**Matching a wanted density within crystals of three elements**

This search looks among 15 crystals of three elements for one whose density equals 8.64 g/cm³, within 0.40 g/cm³. Candidates are calculated one after the other with PBE in VASP. For all candidates, the mean atomic mass is available before the search begins. The values are as follows.

```json
[
  {"candidate": "Sc2GaN3", "structure": "P3m1", "mean atomic mass (u)": 33.6},
  {"candidate": "Al3Si2F", "structure": "P6/mmm", "mean atomic mass (u)": 26.0},
  {"candidate": "HfW3B2", "structure": "P6/mmm", "mean atomic mass (u)": 125.3},
  {"candidate": "ZnIr3C4", "structure": "Pm-3m", "mean atomic mass (u)": 86.3},
  {"candidate": "Sr2TlO2", "structure": "I4/mmm", "mean atomic mass (u)": 82.3},
  {"candidate": "BeAu2S2", "structure": "Immm", "mean atomic mass (u)": 93.4},
  {"candidate": "Li3CuAu2", "structure": "P3m1", "mean atomic mass (u)": 79.7},
  {"candidate": "Be3Te2Se", "structure": "Immm", "mean atomic mass (u)": 60.2},
  {"candidate": "PrAgC", "structure": "P-6m2", "mean atomic mass (u)": 86.9},
  {"candidate": "PrTaH2", "structure": "P6mm", "mean atomic mass (u)": 81.0},
  {"candidate": "Y2SiF2", "structure": "P6/mmm", "mean atomic mass (u)": 48.8},
  {"candidate": "SrTiO3", "structure": "R3m", "mean atomic mass (u)": 36.7},
  {"candidate": "TaTl3Ag3", "structure": "P-6m2", "mean atomic mass (u)": 159.7},
  {"candidate": "KHf3O2", "structure": "P-6m2", "mean atomic mass (u)": 101.1},
  {"candidate": "SbAsN2", "structure": "P4/mmm", "mean atomic mass (u)": 56.2}
]
```

Previous results for crystals of three elements point to a common trend, in which candidates with a higher mean atomic mass mostly have a higher density. This trend is used to pick the next candidate. The first calculation is for SrTiO3. Its density comes out as 4.94 g/cm³. The last result falls short of the target, so PrTaH2 is calculated next, with a higher mean atomic mass of 81.0 u. It gives 9.02 g/cm³. This value matches 8.64 g/cm³ within the tolerance, so this crystal is the one that was looked for.